For MgZnO2 (Cm), we look for the biaxial strain in the (001) plane that brings the minimum direct gap to 3.675 eV, allowing a deviation of 0.006 eV, and we do so by running HSE06@PBE calculations in GPAW 26.7.0. Before these calculations were made, the crystal structures had been relaxed with a different method, PBEsol. We should keep in mind that runs are possible only at -1.5, -0.75, 0, +0.75 and +1.5 %.

At 0 %, the first calculation gives a value of 3.711 eV. We are above the target and need a second point to see which way to go. At +0.75 % the calculation gives 3.675 eV. Since this is within the tolerance of the target, the search ends at this point.